The volume per atom of GeSn2C (Pmn2_1) should come to 20.742 Å³, within 0.050 Å³. The question is which pressure achieves this. Runs with PBEsol in VASP are used to find out. Only 0, 1, 2 and 3 GPa can be used. Other settings are not available for runs.

First run: at 0 GPa, the value is 21.360 Å³. So far the result is too high. Since pressure lowers the volume per atom, the search moves to 2 GPa. That run gives 20.840 Å³. The change helped but was not enough. A run further on, at 3 GPa, gives 20.607 Å³. Settings 2 GPa and 3 GPa are adjacent. One result lies above 20.742 Å³ and the other below. Neither falls within the tolerance. The search stops here. The nearest result is 20.840 Å³, from 2 GPa. A straight-line estimate for the target is about 2.4 GPa.